### Change in volume per atom of TiH (P4_2/mmc) as a function of pressure

The question is which pressure brings the change in volume per atom of TiH (P4_2/mmc) to −5.212 %, with a tolerance of 0.300 %. It is answered with LDA calculations in VASP. Only the following settings can be computed: 2.5, 5, 7.5 and 10 GPa.

Starting at 10 GPa, the result is −6.085 %.
Starting from an extreme setting gave a value that is too low. That leaves settings on one side only, and the next run, with 7.5 GPa, gives −4.721 %.
No setting meets the target. 7.5 GPa and 10 GPa are neighbouring settings whose results bracket −5.212 %, but neither lies within the tolerance. The closer one is 7.5 GPa, with −4.721 %. A straight line between the two results reaches −5.212 % at about 8.4 GPa.